Problem: at which pressure does the change in volume per atom of CoPd (R-3m) reach -2.6 %, within 0.1 %? We answer this with PBEsol calculations in Quantum ESPRESSO 7.5. Calculations are available only at the following settings: 1.5, 3, 4.5 and 6 GPa.

The first run, at 1.5 GPa, gives -0.7 %.

Here the first result is too high, and it came from an extreme setting. That leaves settings on one side only. Taking 4.5 GPa next, we obtain -2.0 %.

A straight line through the last two runs reaches the target at about 5.9 GPa. The nearest available setting is 6 GPa, which gives -2.6 %.

With -2.6 % at 6 GPa, the target is met. In total, three runs were needed.